The question here is which thickness of a film with (100) faces brings the density of states near the Fermi level of PdIrGe (P4/nmm) to 0.71 states/eV per atom, within 0.02 states/eV per atom. We answer it with PBEsol calculations in VASP. The atomic positions and cell shapes come from an earlier relaxation with PBE. Only 3.9, 5.8, 7.8 and 9.7 Å are available as settings for the runs.

A first calculation at 9.7 Å yields 0.62 states/eV per atom.

The opening run sat at one end of the range of settings, and its value was too low. With only one direction left to explore, we move to 5.8 Å, which produces 0.81 states/eV per atom.

The target lies between the results at 5.8 Å and 9.7 Å, so the next run is at 7.8 Å, in between. It gives 0.70 states/eV per atom.

That is within the tolerance, so the search ends here after three runs.